# A set band gap sought among crystals that contain bismuth

Goal: among 12 crystals that contain bismuth, a crystal with a band gap of 1.4 eV (within 0.1 eV). Each candidate was run singly with optB88-vdW in SIESTA 5.4.2.

Known from previous calculations, the formation energy of the candidates was as follows.

```
candidate    structure  formation energy (eV/atom)
Ni2SnBi          P-3m1                        0.06
Bi2Te2Se          P2/m                       -0.29
NaLi2Bi3S6        C2/m                       -0.98
GeBiSbTe4           Cm                       -0.17
BiVO4         I4_1/amd                       -2.20
TaBi2SbF2        P-6m2                       -0.74
Al3BiSb2         I-4m2                       -0.18
Pd4Bi4Te3Se         R3                       -0.28
Bi2SeO2           R-3m                       -0.90
MnBi2Te4          R-3m                       -0.18
GeBiSbS4            Cm                       -0.52
GaBiTeSe2           Cm                       -0.38
```

Previous results for crystals that contain bismuth had shown that the band gap was mostly smaller where the formation energy was higher. This was used to pick candidates.

1. First candidate: GaBiTeSe2. Its band gap came out as 0.4 eV.
2. Since the value was too low, the next candidate needed a lower formation energy. Bi2SeO2, at -0.90 eV/atom, was run and gave 1.0 eV.
3. From a straight line through the last two points, the target lay at a formation energy of about -1.25 eV/atom. NaLi2Bi3S6, at -0.98 eV/atom, was the closest match left, and it gave 1.4 eV.

The run on NaLi2Bi3S6 gave 1.4 eV, which met the target of 1.4 eV. Search complete after three runs.